Selecting among crystals that contain sulfur by density

Among 10 crystals that contain sulfur, the task is to find one with a density of 5.5 g/cm³, within 0.1 g/cm³. The density is calculated with PBEsol in CP2K 2026.2, one candidate at a time. The known mean atomic mass of all candidates is listed below.

| candidate | mean atomic mass (u) |
|---|---|
| ZrSnS4 (Pc) | 56.36 |
| LuAgSO (I-4m2) | 82.72 |
| CdSnS2 (P4/mmm) | 73.81 |
| NbVMo2S8 (P2/m) | 49.35 |
| NaNbS2 (P6_3/mmc) | 45.00 |
| NaGaS2 (I-42d) | 39.21 |
| Ti2WSnS8 (C2/m) | 54.56 |
| Rh2S3 (R-3c) | 60.40 |
| Cd2Pb6Se5S3 (Pm) | 122.44 |
| GaInS3 (I4/mcm) | 56.14 |

The selection is guided by a trend seen in earlier results for crystals that contain sulfur: a higher mean atomic mass mostly comes with a higher density.

A first calculation for NaGaS2 gives a density of 2.9 g/cm³. This is too low, so the next candidate has a higher mean atomic mass: CdSnS2, whose mean atomic mass is 73.81 u. It gives 5.5 g/cm³. This is the crystal the search was looking for.